Adjusting biaxial strain in the (001) plane to reach a target strain normal to the plane in W3Mo3B2P2 (Amm2)

At which biaxial strain in the (001) plane does the strain normal to the plane of W3Mo3B2P2 (Amm2) reach 2.2 %, within 0.2 %? Calculations with PET-MAD-S 1.6 in UPET answer the question. Calculations are available only at -2, -1, +1 and +2 %.

The first run, at -1 %, gives 1.0 %. So far the value is too low. It is known that a crystal that is stretched in a plane usually gets thinner across it, and this points to -2 % as the next setting. The calculation there gives 2.3 %. That is close enough to the target of 2.2 %, and the search stops here.